Among 13 crystals of space group P3m1, we seek one whose Debye temperature equals 143.41 K within 10.00 K, evaluating the candidates one after another with MACE-MPA-0 in MACE 0.3.16.

For each candidate, the volume per atom has already been calculated, and these values are collected in the following table.

```
candidate,volume per atom (Å³)
Ta2V3CN4,9.82
TaW2Mo3C6,10.49
Hf3Al2MoN2,14.97
FeCo2Ni,11.27
AlGaTlP3,22.90
MgZn2HgO4,13.66
TaCrWC,13.28
LiInTe2,33.74
CoPdGe,14.06
Al2Ga4As5P,23.16
AlGaInAs3,25.58
TiTaCo,14.74
Cd4Hg2Te5S,35.27
```

Among crystals of space group P3m1, a larger volume per atom has mostly gone with a lower Debye temperature in earlier results, which helped direct the search. The search starts with CoPdGe, for which the Debye temperature is 265.34 K. The value exceeds the target, so the next candidate has a larger volume per atom. This is AlGaTlP3, with 22.90 Å³, and it gives 292.42 K. The result for AlGaTlP3 runs against the rule of thumb and away from the target, indicating that the volume per atom does not fully determine it. The search proceeds. With the result too high, the search moves to LiInTe2, whose volume per atom of 33.74 Å³ is larger, and obtains 148.17 K. The search thus ends with this crystal as the one that was sought.